The strain along [100] under uniaxial stress is varied until the calculated minimum optical phonon frequency of TiSn3O8 (Immm) comes within 1 cm⁻¹ of 82 cm⁻¹. All runs use PET-MAD-S 1.6 in UPET. The setting can take only the values -4.5, -3, -1.5 and 0 %, and no others are available for calculation.

Starting at 0 %, the calculation gives 102 cm⁻¹. At the limit of the range the value obtained was higher than required. The search therefore moves inward to -3 %, for which the calculation gives 95 cm⁻¹.

The previous step fell short of the target in the correct direction. A run further on, at -4.5 %, yields 82 cm⁻¹. As this is within the tolerance of the target value, no further runs were made. The search required three runs.